For Al2AsP (R3m), we look for the biaxial strain in the (0001) plane that gives a volume per atom of 22.47 Å³ (within 0.08 Å³). Calculations with WC in GPAW will tell us. The answer must come from the settings we can actually run. Those are -2.4, -1.2, 0, +1.2 and +2.4 %, and only those.

Run one, at 0 %, gives 21.68 Å³. Physics tells us that stretching a crystal usually gives it more volume. The value is too low, so we step to +2.4 %. The result is 22.44 Å³. This is within the tolerance, and the search ends. In total we made two runs.